## Adjusting biaxial strain in the (0001) plane to reach a set density for ZrHfSn2S8 (P3m1)

For ZrHfSn2S8 (P3m1), the biaxial strain in the (0001) plane that gives a density of 4.982 g/cm³, within 0.008 g/cm³, is sought here with LDA in GPAW. The accessible settings are limited to -0.8, 0, +0.8 and +1.6 %, and no intermediate values can be run.

A first run at 0 % yields 4.924 g/cm³.

At this stage the value is too low. Given that stretching a crystal usually lowers its density, −0.8 % is the setting to try next, and it gives 4.979 g/cm³. This meets the target of 4.982 g/cm³ within the tolerance, and no further runs are needed after two runs.